Among 11 crystals that contain calcium, a crystal is sought whose mean nearest-neighbour distance equals 2.6818 Å to within 0.0400 Å. Candidates are calculated one after the other with mBEEF in VASP. The mean atomic mass of each candidate is already known and is listed below.

| candidate | structure | mean atomic mass (u) |
|---|---|---|
| Ca4ClF7 | Pm | 27.4 |
| BaCaTa2O6 | P4/mmm | 63.5 |
| CaTiO3 | I4/mcm | 27.2 |
| SrCa2As2 | P-3m1 | 63.5 |
| Ca2SeS | P-4m2 | 47.8 |
| CaPb3 | Cu3Au type | 165.4 |
| CaSiAsP | I2_12_12_1 | 43.5 |
| Ca2GeO4 | I4/mmm | 31.0 |
| Ca2AuN | R3m | 72.8 |
| SrCaTi2O6 | I-42m | 31.9 |
| CaWS4 | I4_1/a | 58.7 |

Earlier results for crystals that contain calcium show that those with a higher mean atomic mass mostly have a larger mean nearest-neighbour distance. This guides the choice of candidates. For Ca2GeO4, the first candidate, the calculated mean nearest-neighbour distance is 1.9992 Å. This is too low, so a crystal with a higher mean atomic mass is taken next: Ca2AuN, whose mean atomic mass is 72.8 u. It gives 2.6281 Å. Since the value is too low, a candidate with a higher mean atomic mass follows, namely CaPb3 with 165.4 u. The calculation gives 3.4704 Å. The search ends here without a match. Taken together with the guiding rule, the results so far place the mean atomic mass of the wanted crystal between 72.8 u and 165.4 u, yet none of the untried candidates falls in this interval. The closest result, obtained after three runs, was that of Ca2AuN, at 2.6281 Å.